Using PET-OMAD-S in UPET 0.3.1, I calculate the entropy at 298 K of 11 crystals of space group Pm-3m one at a time until one reaches 13.02 J/(K·mol of atoms) within 1.00 J/(K·mol of atoms).

The volume per atom of each candidate is known from earlier calculations and is listed below.

| candidate | volume per atom (Å³) |
|---|---|
| Lu3TlC | 21.08 |
| K4BrCl3 | 31.69 |
| K4HF3 | 19.20 |
| RbK3Cl4 | 31.71 |
| YSc3Sb4 | 25.63 |
| YRh3B | 14.25 |
| La4P3Te | 28.49 |
| Mg3CdO4 | 10.62 |
| K4H3Cl | 25.86 |
| ScAl3N4 | 9.18 |
| CaCd3O4 | 13.08 |

In earlier results for crystals of space group Pm-3m, the entropy at 298 K was mostly higher when the volume per atom was larger. This guides the search.

First I calculate Lu3TlC and get 39.82 J/(K·mol of atoms). That is too high, so I take a crystal with a smaller volume per atom next: ScAl3N4, whose volume per atom is 9.18 Å³. It gives 13.31 J/(K·mol of atoms). This crystal meets the target, and I end the search.